Selection of a crystal from crystals that contain potassium for a set longitudinal speed of sound

A search was made among 9 crystals that contain potassium for a longitudinal speed of sound of 3.46 km/s, within 0.10 km/s, with each candidate calculated in turn using SevenNet-0+D3(BJ) in SevenNet.

Values of the mean nearest-neighbour distance for each candidate were available from earlier calculations and are listed in the following table.

| candidate | structure | mean nearest-neighbour distance (Å) |
|---|---|---|
| K3NaS2O8 | P-3m1 | 1.810 |
| KNa4AgSb2 | R-3m | 3.001 |
| KTaO3 | R-3 | 2.081 |
| RbKNiO2 | Cmcm | 2.142 |
| RbKSn2O3 | R-3m | 2.334 |
| K2BaMgP2O8 | P-3m1 | 1.836 |
| KNbO3 | R3m | 2.093 |
| RbKMnF4 | I4mm | 2.284 |
| KLiTa2O6 | Pmm2 | 2.035 |

In earlier results for crystals that contain potassium, crystals whose mean nearest-neighbour distance was larger mostly had a lower longitudinal speed of sound. Candidates were chosen with this in mind.

For KLiTa2O6, the first candidate, the calculated longitudinal speed of sound was 6.45 km/s. The value lay above the target, so the search moved to a larger mean nearest-neighbour distance. For KNa4AgSb2, with 3.001 Å, the calculation gave 2.84 km/s. To raise the result, a candidate with a smaller mean nearest-neighbour distance was selected, namely RbKMnF4 (2.284 Å). It gave 4.31 km/s. As the value exceeded the target, the next candidate was RbKSn2O3, whose mean nearest-neighbour distance was larger at 2.334 Å. The result was 3.19 km/s. The search, which comprised four runs in total, did not produce the wanted crystal. Its guiding rule and the results obtained up to that point required a mean nearest-neighbour distance from 2.284 Å to 2.334 Å, and no remaining candidate met this condition. The nearest result, 3.19 km/s, belonged to RbKSn2O3.